We look for a crystal among 9 crystals of three elements whose elastic constant C33 is 108.65 GPa, within 3.00 GPa. The elastic constant C33 is calculated with PBE+D3(BJ), using CP2K, for one candidate after the other.

The table below collects the mean nearest-neighbour distance of the candidates, taken from earlier calculations.

| candidate | structure | mean nearest-neighbour distance (Å) |
|---|---|---|
| CsRbCl2 | P4/mmm | 3.5136 |
| CdHgS2 | P-4m2 | 2.5496 |
| RbBiO2 | R-3m | 2.5773 |
| CsBiO2 | R-3m | 2.6263 |
| Hg2AsCl | P3m1 | 2.6557 |
| AlIn2P3 | I-4m2 | 2.4639 |
| B2PN | P-4m2 | 1.7295 |
| KBiO2 | R-3m | 2.5377 |
| LiSbO2 | R-3m | 2.3187 |

In earlier results for crystals of three elements, the mean nearest-neighbour distance and the elastic constant C33 mostly move in opposite directions, so a larger mean nearest-neighbour distance points to a lower elastic constant C33. This guides the choice.

1. The search starts with CsRbCl2, which gives 40.02 GPa.
2. That is too low. Moving to a smaller mean nearest-neighbour distance, we take Hg2AsCl, whose mean nearest-neighbour distance is 2.6557 Å. Its result is 38.55 GPa.
3. Here the rule of thumb fails: the result for Hg2AsCl lies further from the target. Other things besides the mean nearest-neighbour distance matter, and we go on. Since the result is below the target, we look for a smaller mean nearest-neighbour distance. KBiO2, at 2.5377 Å, gives 108.27 GPa.

The search ends with KBiO2, whose value of 108.27 GPa meets the target.